**Biaxial strain in the (001) plane and the volume per atom of Fe2Co2N (P4/mmm)**

At which biaxial strain in the (001) plane does the volume per atom of Fe2Co2N (P4/mmm) reach 10.33 Å³, within 0.02 Å³? PBE calculations in Quantum ESPRESSO 7.5 answer this. Calculations are available only at -1.6, -0.8, 0, +0.8 and +1.6 %.

A first calculation at -0.8 % yields 10.45 Å³.

So far the value is too high. It is known that stretching a crystal usually gives it more volume. Accordingly -1.6 % is tried next and yields 10.34 Å³.

The result meets the target of 10.33 Å³ within the tolerance. The search is complete.